The aim is to find, among 10 crystals of space group I-4 that contain sulfur, a crystal with a formation energy of -0.895 eV/atom, allowing 0.030 eV/atom. Calculations with PBE in CP2K are done for one candidate after another. As a starting point, the following table gives the mean nearest-neighbour distance of each candidate, taken from earlier calculations.

| candidate | mean nearest-neighbour distance (Å) |
|---|---|
| ScZnCdCuS4 | 2.39 |
| ScPS4 | 2.14 |
| AsPS4 | 2.14 |
| AuPS4 | 2.13 |
| YPS4 | 2.18 |
| SiGeS4 | 2.17 |
| InPS4 | 2.14 |
| ZnHgSiS4 | 2.24 |
| Cu2ZnSnS4 | 2.35 |
| Li2ZnSnS4 | 2.40 |

Within crystals of space group I-4 that contain sulfur, earlier results link a larger mean nearest-neighbour distance to a lower formation energy in most cases, which offers a guide for the search.

The search starts with InPS4, whose formation energy is found to be -0.385 eV/atom. Being above the target, this result leads us to Cu2ZnSnS4, which has a larger mean nearest-neighbour distance of 2.35 Å. The calculation returns -0.487 eV/atom. As the value is too high, the next candidate should have a larger mean nearest-neighbour distance. For Li2ZnSnS4, with 2.40 Å, the calculation gives -0.903 eV/atom. The search thus ends with this crystal, which matches the target of -0.895 eV/atom within the tolerance. In total it took three runs.